### Uniaxial stress of Si3GeO8 (P3) as a function of strain along [0001] under uniaxial stress

The question addressed here is at which strain along [0001] under uniaxial stress the uniaxial stress of Si3GeO8 (P3) comes to 1.73 GPa, allowing a deviation of 0.30 GPa. Calculations with MACE-MPA-0, run in MACE, are used to answer it. Because runs are possible only at -1.6, -0.8, +0.8 and +1.6 %, any setting outside this list lies beyond what the data set can address.

A first calculation at −1.6 % returns −3.04 GPa. The value so far was too low, and since more stretching needs more tensile stress, the search moved to −0.8 %, which gave −1.52 GPa. A straight line through the last two runs reaches the target at about +0.91 %. The nearest available setting is +0.8 %, and the run there gives 1.53 GPa. This is within the tolerance of the target, so the search ended here after three runs.